At which biaxial strain in the (0001) plane does RbLaS2 (R-3m) attain a maximum zone-centre phonon frequency without LO shift of 243.4 cm⁻¹, within 0.9 cm⁻¹? The question was addressed by a series of PBE calculations in VASP 6.6.1. Of all conceivable settings, runs are possible only at -2, -1, 0, +1 and +2 %.

An initial calculation at -1 % resulted in 238.7 cm⁻¹. A value below the target was obtained, and one run alone gives no direction, so 0 % was tried next, with the result 234.0 cm⁻¹. From a straight line through the last two points, the target is expected at approximately -2.0 %, so the nearest available setting, -2 %, was used next, giving 243.3 cm⁻¹. The required value of 243.4 cm⁻¹ is reproduced within the tolerance. No further settings were tried.